Which of 12 crystals that contain gallium has an elastic constant C11 of 221.3 GPa, within 9.0 GPa? We calculate the elastic constant C11 for one candidate at a time, with MACE-MPA-0 in MACE.

We already know the mean nearest-neighbour distance of every candidate from earlier calculations. Here they are.

| candidate | structure | mean nearest-neighbour distance (Å) |
|---|---|---|
| YGa2N3 | P-3m1 | 2.2187 |
| GaB2PN2 | I-4m2 | 1.7650 |
| DyGaO3 | R3c | 2.0215 |
| GaAlSb2 | P-4m2 | 2.6850 |
| ScGaCu2O4 | R-3m | 1.9182 |
| GaIn4Sb3As2 | R3m | 2.7185 |
| Al2GaIn4Sb7 | R3m | 2.7553 |
| GaInS3 | R-3 | 2.4642 |
| ZnGaCuIr | I-4m2 | 2.6550 |
| Ga4CdSnO8 | F-43m | 2.0747 |
| MgAlGa3CdO8 | R3m | 1.9857 |
| GaRh5P | P4/mmm | 2.4837 |

Earlier data on crystals that contain gallium show a trend. Those with a larger mean nearest-neighbour distance mostly have a lower elastic constant C11. We let this trend guide the search.

1. The search begins with Ga4CdSnO8, at an elastic constant C11 of 155.3 GPa.
2. The value falls short. We choose GaB2PN2, whose mean nearest-neighbour distance of 1.7650 Å is smaller. The calculation yields 312.5 GPa.
3. A straight line through the two latest results points to a mean nearest-neighbour distance near 1.9447 Å. The remaining candidate closest to this is ScGaCu2O4 (1.9182 Å). The calculation yields 185.2 GPa.

The search ends here without a match. The results so far and the search rule place the wanted mean nearest-neighbour distance between 1.7650 Å and 1.9182 Å. No untried candidate falls in that range. The closest result is that of ScGaCu2O4, with 185.2 GPa.